Which of 8 crystals of space group Cm that contain bismuth has a maximum zone-centre phonon frequency without LO shift of 214 cm⁻¹, within 5 cm⁻¹? We calculate the maximum zone-centre phonon frequency without LO shift one candidate at a time with PBEsol in the unnamed code. Earlier calculations give the mean nearest-neighbour distance of each candidate, as the following table lists.

```
candidate    mean nearest-neighbour distance (Å)
Al2InBi2As                                  2.60
AlGa3Bi2As2                                 2.53
Ni3Sn3Bi                                    2.59
Ga2In2BiP3                                  2.46
AlIn2BiAs2                                  2.58
TaNbBi2                                     2.85
Bi2Sb2Te5S                                  2.93
AlGa2BiO6                                   1.91
```

Earlier results for crystals of space group Cm that contain bismuth show that those with a larger mean nearest-neighbour distance mostly have a lower maximum zone-centre phonon frequency without LO shift. We use this to guide the choice.

1. Ni3Sn3Bi comes first. Its maximum zone-centre phonon frequency without LO shift is 233 cm⁻¹.
2. The result exceeds the target. Next comes Al2InBi2As, whose mean nearest-neighbour distance is larger at 2.60 Å, and it yields 329 cm⁻¹.
3. This result for Al2InBi2As departs from the target despite its mean nearest-neighbour distance, so the rule of thumb has limits. The search goes on. Since the value is too high, we choose TaNbBi2, with a larger mean nearest-neighbour distance of 2.85 Å, and obtain 216 cm⁻¹.

The result satisfies the target 214 cm⁻¹, so the search ends here. It takes three runs.